Using PBEsol in VASP 6.6.1, we search for the biaxial strain in the (0001) plane at which the volume per atom of In6SbAs2P3 (P3m1) lies within 0.03 Å³ of 27.80 Å³. In this exercise the calculations can be carried out only at the settings -1.5, -1, -0.5 and 0 %, so the answer must be chosen from among these values.

At -0.5 %, the starting point, the result is 27.60 Å³. So far the value is too low. Since stretching a crystal usually gives it more volume, the next setting should lie on the side that corrects this, and we therefore try 0 %, which gives 27.80 Å³. The result is within the tolerance of the target, so we stop here, having made two runs.